So for Nb2O5 (Pmmn), we're looking for the biaxial strain in the (010) plane where the density comes out at 4.607 g/cm³, within 0.006 g/cm³. The runs are LDA, done in VASP. The choices are 0, +0.75, +1.5 and +2.25 %. Those are the only settings we can run.

At 0 %, the result is 4.646 g/cm³. That's our starting point. The last value was too high. We know stretching a crystal usually lowers its density. That tells us the side to search. +1.5 % is next, and it gives 4.567 g/cm³. A linear estimate from the last two runs says about +0.74 %. Closest available is +0.75 %. It gives 4.606 g/cm³. That is inside the tolerance. We end the search after three runs.

Let's put all the runs in one table, first to last.

```
strain (%)	density (g/cm³)
0	4.646
1.5	4.567
0.75	4.606
```